Finding the biaxial strain in the (0001) plane that gives CdHgSeS (P3m1) the wanted maximum zone-centre phonon frequency without LO shift

The task here is to find the biaxial strain in the (0001) plane at which CdHgSeS (P3m1) has a maximum zone-centre phonon frequency without LO shift of 265.85 cm⁻¹, allowing 0.80 cm⁻¹ either way. The calculations use LDA in VASP 6.6.1. The settings at which I am able to carry out runs are -1, 0, +1 and +2 %.

I begin at +1 %, which gives 255.78 cm⁻¹. That is too low, and a single run does not tell me which way to go, so I make a second run at -1 %. It gives 266.19 cm⁻¹.

The result is close enough to the target, so I end the search after two runs. Between the runs, an interpolation places exactly 265.85 cm⁻¹ at roughly -0.93 %.